# Crystals of space group P-4m2 screened by elastic constant C11

Target: an elastic constant C11 of 126.5 GPa within 10.0 GPa. Candidates: 14 crystals of space group P-4m2. Calculations: PBE+D3(BJ), CP2K 2026.2, one at a time. The table lists the volume per atom of each candidate as obtained in earlier calculations.

```
candidate  volume per atom (Å³)
InAlSb2                    32.2
Al4As3P                    22.2
Cd6SeS5                    25.9
In2PN                      20.5
AlBAs2                     18.1
B2PN                        8.6
AlInB2Sb4                  24.6
GeSn2C                     22.3
Al2PN                      14.7
InBAs2                     20.4
GaAlN2                     11.0
B2SbAs                     15.7
InAlN2                     12.9
Al2SbAs                    25.8
```

Trend for crystals of space group P-4m2 from earlier results: larger volume per atom, mostly lower elastic constant C11. The candidates are chosen accordingly.

The first candidate is Al4As3P. Its elastic constant C11: 142.3 GPa. Too high. Next candidate, larger in volume per atom: GeSn2C (22.3 Å³), with 121.3 GPa. The result matches the target 126.5 GPa, so this is the crystal looked for. The search stops after two runs.